This section searches 11 crystals of space group Imm2 that contain nitrogen for a density of states near the Fermi level of 0.56 states/eV per atom, with a tolerance of 0.02 states/eV per atom. The calculations use LDA in Quantum ESPRESSO and proceed candidate by candidate. The calculations start from structures relaxed with another method, PBEsol.

The candidates and their known mean atomic masses appear in the table.

```json
[
  {"candidate": "HfMo4CN4", "mean atomic mass (u)": 63},
  {"candidate": "Hf2Ti3SiCN3", "mean atomic mass (u)": 58},
  {"candidate": "HfTiWN3", "mean atomic mass (u)": 75},
  {"candidate": "TaNb2CN2", "mean atomic mass (u)": 68},
  {"candidate": "TaNbN2", "mean atomic mass (u)": 75},
  {"candidate": "ZrTiVN3", "mean atomic mass (u)": 39},
  {"candidate": "ZrHfTiN3", "mean atomic mass (u)": 60},
  {"candidate": "ZrTiMoN3", "mean atomic mass (u)": 46},
  {"candidate": "Zr4HfCN4", "mean atomic mass (u)": 61},
  {"candidate": "ZrTiNbN3", "mean atomic mass (u)": 46},
  {"candidate": "GaIn2As2N", "mean atomic mass (u)": 77}
]
```

Among crystals of space group Imm2 that contain nitrogen, a higher mean atomic mass has in earlier results mostly gone together with a lower density of states near the Fermi level. The search draws on this tendency.

1. We begin with ZrTiMoN3, which gives 0.44 states/eV per atom.
2. The result falls short of the target. We therefore turn to ZrTiVN3, whose mean atomic mass of 39 u is lower. Its value is 0.56 states/eV per atom.

This lies within the tolerance. This crystal is the one that was sought.